We search 13 films with (100) faces for one whose minimum direct gap equals 0.9 eV within 0.1 eV. Each candidate requires a calculation with PBEsol, carried out in VASP.

The mean nearest-neighbour distance of each candidate is known from earlier calculations and is listed in the following table.

```
candidate	crystal structure	film	mean nearest-neighbour distance (Å)
Al5AsP4(100)	I-4	17.4 Å	2.3587
ZrTiO4(100)	Pmma	5.8 Å	1.9169
HfO2(100)	rutile	7.2 Å	1.9957
SiGeO4(100)	P-42_1m	6.5 Å	1.7650
BaSrO4(100)	Pmn2_1	7.6 Å	1.8481
KCuS2(100)	Cmcm	13.5 Å	2.4141
BaTa2O6(100)	Pbam	12.2 Å	2.0043
GaIn3Te4(100)	I-42m	8.3 Å	2.8414
Al4GaP5(100)	I-4	4.3 Å	2.3021
Sc2Al2InN5(100)	C2/m	13.2 Å	2.0359
AlIn2SbP2(100)	Imm2	10.5 Å	2.4979
LuYSc3N5(100)	–	10 Å, Lu at the surface	2.1201
AlGaO3(100)	C2/m	17.5 Å	1.8450
```

Among films with (100) faces, a larger mean nearest-neighbour distance has mostly been found together with a smaller minimum direct gap in earlier results. The search makes use of this.

The calculation for HfO2(100), the first candidate, yields 3.9 eV.

This is too high, so a crystal with a larger mean nearest-neighbour distance is chosen next: GaIn3Te4(100), with a mean nearest-neighbour distance of 2.8414 Å. It gives 0.6 eV.

Since the value lies below the target, AlIn2SbP2(100) follows, with its smaller mean nearest-neighbour distance of 2.4979 Å. It yields 0.9 eV.

This agrees with the target of 0.9 eV within the tolerance, which identifies the crystal sought after three runs.